Goal: one of 12 crystals that contain silicon with a formation energy of -2.31 eV/atom, within 0.10 eV/atom. Candidates are calculated singly with PBEsol in ABINIT 10.8.3. The table gives the volume per atom of each candidate, taken from earlier calculations.

| candidate | volume per atom (Å³) |
|---|---|
| ZrSi5N8 (F-43m) | 9.2 |
| Ti7IrSi8 (Pm) | 14.4 |
| SnSiO4 (Cmmm) | 9.9 |
| Zr3SiO8 (R-3m) | 10.4 |
| SiSn3C4 (P-43m) | 14.3 |
| Cd2SiGeO6 (R3) | 10.8 |
| SiGeO4 (P2_1/c) | 8.6 |
| Ti3SiGe4 (P-43m) | 23.7 |
| Ta3SiGe4 (P-43m) | 23.7 |
| Nb2SiC (P-6m2) | 13.6 |
| Zr2Si3GeN8 (R3m) | 10.4 |
| Si3GeO8 (Pmmm) | 8.2 |

For crystals that contain silicon, earlier results link a larger volume per atom to a higher formation energy in most cases. I pick candidates with this in mind.

The first candidate is Ti3SiGe4, with a formation energy of 0.48 eV/atom.

Too high, so I move to a smaller volume per atom and pick Nb2SiC (13.6 Å³). The result is -0.38 eV/atom.

That is too high, so I take a crystal with a smaller volume per atom next: Si3GeO8, whose volume per atom is 8.2 Å³. It gives -2.51 eV/atom.

A linear estimate from the last two results gives a volume per atom of roughly 8.7 Å³. The closest remaining candidate is SiGeO4 (8.6 Å³), which yields -2.25 eV/atom.

That matches the target of -2.31 eV/atom within the tolerance, and I stop after four runs.